The task is to determine the biaxial strain in the (100) plane that brings the band gap of Li2SiO3 (Cmc2_1) to 5.535 eV, allowing a deviation of 0.006 eV. Each run is a PBE calculation in the unnamed code. Before the calculations, each structure was relaxed using LDA. Consider only -2.4, -1.6, -0.8 and 0 %, since runs at any other setting are not possible here.

The run at −0.8 % returns 5.584 eV.

The result exceeds the target. With only one run the direction is unknown, so we calculate at −2.4 % as well and obtain 5.662 eV.

The line through the two most recent results meets the target at roughly +0.21 %. Rounded to an available setting, this is 0 %, giving 5.536 eV.

The tolerance is satisfied, and the search is complete.